### Which biaxial strain in the (001) plane sets the band gap of SrTiO3 (I4/m) to a given value

The aim is the biaxial strain in the (001) plane at which SrTiO3 (I4/m) has a band gap of 2.86 eV (tolerance 0.01 eV). Runs were done with WC in SIESTA. Before these calculations, all crystal structures were relaxed with PBEsol. Only -2, -1, 0, +1 and +2 % can be run, and nothing in between.

First run, at -2 %: 2.81 eV.
Result of the first run is too low, and it was taken at the outermost setting. The search therefore continues on the only side left, with -1 %, giving 2.86 eV.
That is close enough to 2.86 eV to be within the tolerance, so no further runs are needed.